# Selection among crystals of space group R3m of a crystal with a prescribed formation energy

Among 12 crystals of space group R3m, a crystal is sought whose formation energy is −1.1217 eV/atom, to within 0.0500 eV/atom. For this purpose the formation energy is calculated candidate by candidate with PBEsol using VASP. The mean nearest-neighbour distance of each candidate is known from earlier calculations and is listed in the table below.

| candidate | mean nearest-neighbour distance (Å) |
|---|---|
| ScB4N5 | 1.6020 |
| Zn8TeSe7 | 2.4490 |
| ScGaO3 | 2.0251 |
| Al6InSb5P2 | 2.5592 |
| VGe2Sb | 2.5708 |
| AlCdPS | 2.3646 |
| Al5Ga2N7 | 1.8993 |
| LiAgCl2 | 2.3976 |
| Zn3In2O6 | 2.0013 |
| TiTa2Co9 | 2.4461 |
| SnPb4Te4Se | 3.1502 |
| NaAgIBr | 2.9228 |

The selection makes use of the observation, from earlier results for crystals of space group R3m, that a larger mean nearest-neighbour distance is mostly accompanied by a higher formation energy.

1. A value of −1.2434 eV/atom results for Al5Ga2N7, the first candidate.
2. Since the value falls short of the target, a candidate with a larger mean nearest-neighbour distance is chosen, namely Zn3In2O6 (2.0013 Å). The calculation yields −1.4978 eV/atom.
3. The result for Zn3In2O6 moved away from the target, contrary to the rule of thumb, so the mean nearest-neighbour distance evidently does not account for everything. The search is continued. Since the value falls short of the target, a candidate with a larger mean nearest-neighbour distance is chosen, namely LiAgCl2 (2.3976 Å). The calculation yields −1.1253 eV/atom.

Since this value lies within the tolerance, the crystal is identified as the one that was sought, three runs having been made in all.